Which of 11 crystals that contain hafnium has a density of 3.0 g/cm³, within 0.3 g/cm³? We calculate the density with TPSS in VASP 6.6.1, one candidate at a time.

The table below gives the known mean atomic mass of each candidate.

\begin{tabular}{lrr}
\hline
candidate & structure & mean atomic mass (u) \\
\hline
Zr3Hf2O10 & R-3m & 53 \\
ZrHfSiGe & Pm & 93 \\
ZrHfO4 & P-4m2 & 56 \\
Hf4Co7Ge6 & Im-3m & 92 \\
HfSiC2 & P3m1 & 58 \\
ZrHfNb2N4 & P3m1 & 64 \\
HfSiO4 & Imm2 & 45 \\
HfSi2GeO8 & P3 & 36 \\
Zr2HfN3 & P-3m1 & 67 \\
Hf3Nb2SiN6 & P-3m1 & 69 \\
HfTeF2 & P4/mmm & 86 \\
\hline
\end{tabular}

We can lean on earlier results for crystals that contain hafnium. In those, crystals with a higher mean atomic mass mostly had a higher density. The choice follows this trend.

The first candidate is ZrHfO4. Its density comes out as 8.3 g/cm³.

We are above the target. So we look for a lower mean atomic mass. HfSi2GeO8, at 36 u, gives 3.2 g/cm³.

It meets the target within the tolerance. We have found our crystal.